Using LDA in CP2K, I compute the electron affinity of one candidate after another among 10 films that contain aluminium until one is at 4.799 eV to within 0.040 eV. The structures are not relaxed at this level. I took them from a PBEsol relaxation done beforehand.

Here is the band gap of each candidate, as known from earlier work:

```
candidate          crystal structure                     film  band gap (eV)
AlIn2Sb2As(11-20)               P3m1                    6.6 Å            0.2
AlGaAsN(11-20)                  P3m1                    5.3 Å            0.8
Al3AsP2(11-20)                  P3m1                    9.8 Å            0.8
YAl2N3(110)                   Cmc2_1                   10.0 Å            2.1
AlIn2P2N(11-20)                 P3m1                    5.8 Å            0.6
AlIn4Sb2P3(11-20)                R3m                    4.3 Å            1.6
Al7Sb2As5(110)                     –  14 Å, Sb at the surface            0.3
Al3In2Sb5(11-20)                 R3m                    4.5 Å            1.3
AlInSbAs(11-20)                 P3m1                    6.5 Å            0.7
InAlN2(100)                   Pmn2_1                    8.2 Å            1.1
```

Earlier results for films that contain aluminium show that those with a larger band gap mostly have a smaller electron affinity. I use this to choose the next candidate.

Starting with AlGaAsN(11-20), I get an electron affinity of 4.325 eV.

Below target. Next candidate: AlIn2P2N(11-20), band gap 0.6 eV, which is smaller. It gives 4.718 eV.

That falls short, so I went to a smaller band gap with Al7Sb2As5(110) (0.3 eV): 4.572 eV.

Against the rule of thumb, Al7Sb2As5(110) took the result further from the target, which shows the band gap is not all that matters. To bring the value up I chose AlIn2Sb2As(11-20), whose band gap of 0.2 eV is smaller. Its result is 4.762 eV.

That matches 4.799 eV within tolerance, so I have my crystal.